Lattice parameter a of Mg2TiSiO6 (R3) as a function of pressure

This search varies the pressure for Mg2TiSiO6 (R3). The target is a lattice parameter a of 4.9455 Å, give or take 0.0030 Å. The calculations use MACE-MPA-0 in MACE 0.3.16. Runs are possible only at 0, 3, 6 and 9 GPa.

We start at 0 GPa. The result is 4.9694 Å.

So far the result is too high. Since pressure usually shortens the lattice parameters, the next run uses 3 GPa. The result is 4.9456 Å. This is within the tolerance of the target, 4.9455 Å. The search ends here, after two runs.